## Selection by longitudinal speed of sound among crystals of space group P-43m that contain germanium

Which of 14 crystals of space group P-43m that contain germanium has a longitudinal speed of sound of 6.54 km/s, within 0.20 km/s? To answer this, the longitudinal speed of sound is computed for each candidate in turn, with PBEsol in GPAW 26.7.0. Earlier calculations give the following values of mean nearest-neighbour distance for the candidates.

```
candidate    mean nearest-neighbour distance (Å)
TaSi3Ge4                                   2.440
Si4GeC3                                    1.995
Hf4Ni4GeSn3                                2.574
Li4Ga4SiGe3                                2.566
Li4Ga4Si3Ge                                2.542
Zr3HfPt4Ge4                                2.649
Ge5Sn3                                     2.555
Ge5C3                                      2.086
Si7Ge                                      2.364
Nb4Co4Si3Ge                                2.415
Nb4Co4SiGe3                                2.429
TiSi3Ge4                                   2.433
Hf4Ni4Ge3Sn                                2.524
Ge3C5                                      1.770
```

For crystals of space group P-43m that contain germanium, a larger mean nearest-neighbour distance has in earlier results usually been accompanied by a lower longitudinal speed of sound. The next candidate was selected accordingly.

1. The first calculation, for Li4Ga4Si3Ge, yields a longitudinal speed of sound of 5.68 km/s.
2. This result is too low, so a crystal with a smaller mean nearest-neighbour distance is taken next: Nb4Co4Si3Ge, with 2.415 Å. It gives 7.03 km/s.
3. A straight line through the last two results puts the target at a mean nearest-neighbour distance of about 2.461 Å. Of the remaining candidates, TaSi3Ge4 comes nearest, with 2.440 Å, and gives 4.60 km/s.
4. The result lies below the target, so Nb4Co4SiGe3, whose mean nearest-neighbour distance is smaller at 2.429 Å, is calculated next. It yields 6.60 km/s.

As the result lies within the tolerance, the search ended with this crystal.